The question addressed here is what strain along [0001] under uniaxial stress gives Al2GaSb3 (P3m1) a volume per atom of 30.641 Å³, within 0.040 Å³. It is answered by a sequence of PBE calculations in VASP 6.6.1. Calculations are available only at the following settings: -2.4, -1.2, 0, +1.2 and +2.4 %.

The initial setting is -1.2 %, and the corresponding result is 29.944 Å³. So far the result is too low. It is known that stretching a crystal usually gives it more volume. The search therefore moves to +1.2 %, which yields 30.389 Å³. A linear estimate based on the last two results places the target near +2.6 %. The closest setting that can be used is +2.4 %, and it yields 30.621 Å³. This lies within the tolerance around the target of 30.641 Å³, and the search ends after three runs.